## Tuning the lattice parameter a of Ga2BP3 (Cc) by varying the share of P replaced by Sb

At which share of P replaced by Sb does the lattice parameter a of Ga2BP3 (Cc) come to 6.28 Å, within 0.04 Å? This is found out here by a series of calculations with PET-MAD-S 1.6, carried out in UPET 0.3.1. Runs are restricted to a fixed set of settings, namely 0, 33.3, 50, 83.3 and 100 %.

To begin with, a calculation is made at 83.3 %. It gives 6.99 Å. Here the result lies too high. To find out which way to go, a second run is needed, and it is made at 100 %. A value of 7.12 Å is obtained.

The last step went in the wrong direction, so the next run is made on the other side, at 50 %. It gives 6.68 Å. If a straight line is drawn through the last two results, the target is reached at about 5 %. The run is made at the nearest available setting, 0 %, and gives 6.27 Å. The required accuracy has been reached, and the search is finished with four runs.